## Locating a prescribed minimum direct gap among crystals of space group C2/m

A search was undertaken among 9 crystals of space group C2/m for a minimum direct gap of 4.957 eV, within 0.090 eV. Candidates are treated individually, with revPBE in SIESTA. All calculations start from structures that had previously been relaxed with PBEsol.

Each candidate's mean atomic mass, known beforehand, is given in the following table.

| candidate | mean atomic mass (u) |
|---|---|
| MgZnO2 | 30.4 |
| ScAlN2 | 25.0 |
| Rb2LuYMg8Sb8 | 80.2 |
| MgSiO3 | 20.1 |
| ZrTiO4 | 33.8 |
| Si5Ge | 35.5 |
| MgGeO3 | 29.0 |
| Sc4InN5 | 36.5 |
| Ga2O3 | 37.5 |

For crystals of space group C2/m, a higher mean atomic mass has mostly been accompanied by a smaller minimum direct gap in earlier results. This relation is used to direct the search.

The first candidate is Si5Ge, whose minimum direct gap comes out as 0.724 eV. Since the value falls short of the target, the next candidate was chosen with a lower mean atomic mass. This is MgSiO3, at 20.1 u, and the result was 4.901 eV. This crystal is therefore the one sought, and the search is concluded after two runs.